Among 8 crystals of space group P3m1 that contain tin, a crystal with an elastic constant C44 of 32.7 GPa, within 2.0 GPa, is sought. The candidates are calculated individually with PBE in CP2K 2026.2.

The mean nearest-neighbour distance of each candidate is known from earlier calculations and is listed below.

```
candidate  mean nearest-neighbour distance (Å)
Ge3Sn2Pb3                               2.7740
SiSnC2                                  1.9874
SiSn2Pb                                 2.7145
CuAuSnBi                                2.7506
TaGeSnC                                 2.2322
SiGe4Sn                                 2.4982
Si2Ge3Sn                                2.4669
Sn2PbC3                                 2.2283
```

Previous calculations on crystals of space group P3m1 that contain tin show that a lower elastic constant C44 is mostly found together with a larger mean nearest-neighbour distance. The next candidate is chosen with this in mind.

The search starts with Ge3Sn2Pb3, and the result is 14.2 GPa. The last value being too low, SiGe4Sn follows, with a smaller mean nearest-neighbour distance of 2.4982 Å. It returns 35.5 GPa. Being too high, the last result points to a larger mean nearest-neighbour distance. SiSn2Pb, with 2.7145 Å, is calculated next and gives 17.9 GPa. For the target of 32.7 GPa, the mean nearest-neighbour distance should lie between 2.4982 Å and 2.7145 Å, according to the results obtained and the rule applied throughout the search. No untried candidate falls within that window, and the search therefore ends here without a result. The closest value, 35.5 GPa, was found for SiGe4Sn.